We search 11 films with (010) faces for one whose electron affinity equals 3.58 eV within 0.07 eV. Each candidate requires a calculation with PBE, carried out in GPAW 26.7.0.

For each candidate, the band gap has already been calculated. These values are collected in the following table.

| candidate | crystal structure | film | band gap (eV) |
|---|---|---|---|
| GeSnO4(010) | P2_12_12 | 5.1 Å | 0.86 |
| Pb5TeS4(010) | C2/m | 8.6 Å | 1.29 |
| ZrHfO4(010) | – | 10 Å, O at the surface | 3.37 |
| Ge2Sn2C(010) | Cm | 5.9 Å | 0.39 |
| GeSnS2(010) | Cm | 5.9 Å | 0.68 |
| LaYO3(010) | P2_1/m | 7.6 Å | 2.89 |
| Mg2CdHgTe4(010) | Cm | 4.7 Å | 2.22 |
| Mg3CdO4(010) | Cm | 8.4 Å | 1.99 |
| HfSnO4(010) | P2_1/m | 5.2 Å | 1.59 |
| TeO2(010) | P2_12_12_1 | 7.7 Å | 3.04 |
| CsPbI3(010) | Pnma | 7.3 Å | 2.76 |

Since earlier results for films with (010) faces show that a larger band gap mostly comes with a smaller electron affinity, the candidates are chosen with this in mind. The first candidate is CsPbI3(010), and its electron affinity comes out as 3.40 eV. The value is below the target, which points to a smaller band gap. Accordingly, Mg2CdHgTe4(010) (band gap 2.22 eV) is calculated and gives 3.34 eV. The calculation for Mg2CdHgTe4(010) does not follow the rule of thumb, since it moved away from the target. The band gap alone is therefore not decisive, and the search continues. Since the value lies below the target, Mg3CdO4(010) follows, with its smaller band gap of 1.99 eV. It yields 3.61 eV. The result falls within the tolerance, and the search among the crystals stops here after three runs.